The aim is to find, among 11 bismuth-doped crystals, a crystal whose substitution energy is 0.98 eV to within 0.10 eV. Candidates were calculated one after another using PBEsol in GPAW.

The following table lists the distance to the site's neighbours of each candidate, taken from earlier calculations.

| candidate | crystal structure | defect | mean distance to neighbours (Å) |
|---|---|---|---|
| Ca4SiGe | P4/mmm | Bi-doped, cell of 24 atoms | 3.25 |
| Si2GeC | P-4m2 | Bi-doped, cell of 32 atoms | 2.70 |
| MnGeO3 | R-3 | Bi-doped, cell of 40 atoms | 2.29 |
| Ge7Sn | P3m1 | Bi-doped, cell of 32 atoms | 2.72 |
| Au2PbP2 | Cmcm | Bi-doped, cell of 30 atoms | 3.18 |
| CdAs2 | I4_122 | Bi-doped, cell of 24 atoms | 2.82 |
| Zn6Be2TeSeS6 | Pm | Bi-doped, cell of 32 atoms | 2.57 |
| Ga3AlAs4 | P3m1 | Bi-doped, cell of 32 atoms | 2.63 |
| TaNbC2 | P-6m2 | Bi-doped, cell of 32 atoms | 2.31 |
| Si3Ge2SnC2 | R3m | Bi-doped, cell of 32 atoms | 2.33 |
| ZnCd5Se6 | R3 | Bi-doped, cell of 24 atoms | 2.90 |

Earlier results for bismuth-doped crystals show that those with a larger distance to the site's neighbours mostly have a lower substitution energy. This tendency guides the choice of the next candidate. The first candidate is Bi-doped Ca4SiGe, whose substitution energy comes out as -0.58 eV. The value lies below the target. Bi-doped CdAs2, whose distance to the site's neighbours is smaller at 2.82 Å, is therefore calculated next and gives 0.39 eV. The last two results define a straight line. It reaches the target at a distance to the site's neighbours of about 2.56 Å. Among those left, Bi-doped Zn6Be2TeSeS6 is closest, at 2.57 Å, and gives 3.51 eV. Linear estimate from the last two points: target at a distance to the site's neighbours of about 2.77 Å. Closest remaining candidate: Bi-doped Ge7Sn, at 2.72 Å. Result: 0.80 eV. Linear estimate from the last two results: a distance to the site's neighbours of about 2.71 Å. The closest remaining candidate is Bi-doped Si2GeC, at 2.70 Å. It gives 1.95 eV. No untried candidate has a distance to the site's neighbours in the range from 2.70 Å to 2.72 Å, which is where the results so far and the guiding rule place the wanted crystal. The search therefore stops here. The nearest value obtained was 0.80 eV, for Bi-doped Ge7Sn.